We search among 8 crystals that contain sulfur for one with a minimum direct gap of 1.68 eV within 0.09 eV, computing one candidate at a time with HSE06@PBE in GPAW 26.7.0. The crystal structures stem from an earlier relaxation with PBEsol. We start from the mean atomic mass, which is known for all candidates:

| candidate | structure | mean atomic mass (u) |
|---|---|---|
| CsYS2 | R-3m | 71.5 |
| Zn5Te2S3 | C2 | 67.8 |
| SrZr2PbS6 | Pmm2 | 67.0 |
| MgAl2S4 | Pnma | 29.5 |
| BiSbS3 | Pnma | 85.4 |
| KLiS2 | P6_3/mmc | 27.5 |
| Zn2CdSe2S | P3m1 | 72.2 |
| Ca2MgSO6 | Fm-3m | 23.3 |

Among crystals that contain sulfur, a higher mean atomic mass has mostly gone together with a smaller minimum direct gap in earlier results, and the search makes use of this.

We begin with Zn2CdSe2S and find 2.22 eV.

To lower the result, we pick BiSbS3, whose mean atomic mass is higher at 85.4 u. The calculation gives 1.74 eV.

This crystal matches the target of 1.68 eV, and the search stops after two runs.